### Finding the biaxial strain in the (11-20) plane that gives GaN (wurtzite) the wanted maximum zone-centre phonon frequency without LO shift

At which biaxial strain in the (11-20) plane does the maximum zone-centre phonon frequency without LO shift of GaN (wurtzite) reach 696 cm⁻¹, within 4 cm⁻¹? We answer this with calculations using PBE in VASP. One practical point before we go on: calculations can be done only at -3, -1.5, 0, +1.5 and +3 %.

The calculation at 0 % comes first and gives 654 cm⁻¹. We are below the target, and one run is not enough to know the direction. So the next run is at +1.5 %, and it gives 631 cm⁻¹. If we draw a straight line through the last two results, it hits the target at about -2.7 %. We run the nearest available setting, -3 %, and get 694 cm⁻¹. Good, that lies within the tolerance of the target value. The search ends here.